The question is which of 12 crystals of space group Pmmm has a longitudinal speed of sound of 5.68 km/s, within 0.10 km/s. The longitudinal speed of sound is calculated for one candidate at a time with PET-MAD-S 1.6 in UPET.

Below are the candidates together with their mean atomic mass, which is known already.

| candidate | mean atomic mass (u) |
|---|---|
| TaVSi2 | 72.02 |
| VPdPt | 117.48 |
| HfVSi2 | 71.40 |
| TaNbSiGe | 93.64 |
| HfTa3C4 | 96.17 |
| YScIn2N4 | 52.44 |
| HfTiW2O8 | 60.17 |
| Sc3GaN4 | 32.58 |
| TiVSi2 | 38.74 |
| ZrVSi2 | 49.58 |
| CsPbICl2 | 107.58 |
| ZnAgPt2 | 140.85 |

In earlier results for crystals of space group Pmmm, those with a higher mean atomic mass have mostly had a lower longitudinal speed of sound, and this guides the choice here.

1. Sc3GaN4 was calculated first and gives a longitudinal speed of sound of 8.98 km/s.
2. Being too high, this calls for a candidate with a mean atomic mass that is higher. HfTa3C4, at 96.17 u, gives 5.61 km/s.

This is the one we were after, which ends the search after two runs.